I searched for the strain along [0001] under uniaxial stress at which the band gap of BN (P6_3/mmc) is 3.297 eV, give or take 0.007 eV, using LDA in PySCF. All structures had been relaxed beforehand with rev-vdW-DF2. Keep in mind that the calculations can only be done at -2.4, -1.6, -0.8 and 0 %.

Starting at 0 %, the calculation gave 3.341 eV. After the first result came back too high at an end of the range, the search could only go one way. -1.6 % was next in line and returned 3.252 eV. From a linear estimate through the last two runs, the target should be at about -0.79 %. At -0.8 %, the nearest available setting, the result was 3.300 eV. With 3.300 eV at -0.8 %, the target of 3.297 eV is reached, in three runs altogether.